### C-axis lattice thermal conductivity at 300 K across crystals that contain gallium: finding a match to the target

Out of 13 crystals that contain gallium, which one has a c-axis lattice thermal conductivity at 300 K of 31 W/(m K) within 3 W/(m K)? Candidates are calculated one at a time with PET-OMat-S in UPET to answer this.

For all candidates the mean atomic mass is known in advance, as shown in the following table.

| candidate | mean atomic mass (u) |
|---|---|
| GaInN2 (I-42d) | 53.1 |
| Al2GaAs3 (P3m1) | 58.1 |
| ScGaIn2O6 (P-6m2) | 44.0 |
| GaAlN2 (I-42d) | 31.2 |
| Ga7As6P (R3m) | 69.2 |
| AlGa2As3 (I-4m2) | 65.2 |
| Ga3InSb2As2 (P3m1) | 89.7 |
| GaAlAs2 (I-42d) | 61.6 |
| GaIn2AsP2 (I-4m2) | 72.7 |
| AlGa7N8 (P3m1) | 39.2 |
| AlGaSbP (P3m1) | 62.4 |
| GaAlP2 (I-42d) | 39.7 |
| GaCuSe2 (I-42d) | 72.8 |

Among crystals that contain gallium, earlier results indicate that a higher mean atomic mass usually goes with a lower c-axis lattice thermal conductivity at 300 K. That trend is used to guide the search. The first candidate is Ga7As6P, and its c-axis lattice thermal conductivity at 300 K comes out at 20 W/(m K). The result is too low, so a crystal whose mean atomic mass is lower comes next. That is AlGaSbP (62.4 u), which gives 16 W/(m K). The result for AlGaSbP moved away from the target, against the rule of thumb, so the mean atomic mass is evidently not all that matters. The search continues regardless. As the result lies below the target, the search continues with Al2GaAs3, where the mean atomic mass is lower at 58.1 u, and obtains 30 W/(m K). This is the one we were after, which ends the search after three runs.